A computational search of crystals that contain scandium for a specified density

The density is to be calculated, candidate by candidate, for 11 crystals that contain scandium until one matches 5.20 g/cm³ within 0.10 g/cm³. All runs use r2SCAN in VASP 6.6.1. For all candidates, the mean atomic mass is available beforehand:

| candidate | structure | mean atomic mass (u) |
|---|---|---|
| YSc3Sb4 | R-3m | 88.9 |
| YScAlInN4 | Cm | 41.5 |
| Sc2AlInN4 | Cmmm | 36.0 |
| Mg4ScAlO7 | P6_3/mmc | 21.6 |
| ScCN | C2/m | 23.7 |
| YSc2N3 | P2/m | 36.8 |
| NaSc2AgTe2Se2 | P4/mmm | 79.2 |
| YScAlN3 | Imm2 | 33.8 |
| Sc4AlIn2N7 | I4mm | 38.2 |
| Y3Sc3Ta2O14 | C2 | 44.9 |
| ScTaO4 | P2/c | 48.3 |

Prior data on crystals that contain scandium link a higher mean atomic mass with a higher density in most cases. This relation directs the search.

The first candidate is YScAlN3, with a density of 4.83 g/cm³. To raise the result, the search moves to a higher mean atomic mass with YScAlInN4 (41.5 u), which gives 5.69 g/cm³. The last two results, joined by a straight line, point to a mean atomic mass of roughly 37.1 u. YSc2N3, with 36.8 u, is nearest among those left and returns 4.86 g/cm³. A straight line through the last two results puts the target at a mean atomic mass of about 38.7 u. Of the remaining candidates, Sc4AlIn2N7 comes nearest (38.2 u) and gives 5.53 g/cm³. Within the candidate set, the search yields no hit. The expected mean atomic mass of the wanted crystal, inferred from the results and the guiding rule, lies between 36.8 u and 38.2 u. No untried candidate falls in this range. The closest computed value is 5.53 g/cm³, for Sc4AlIn2N7.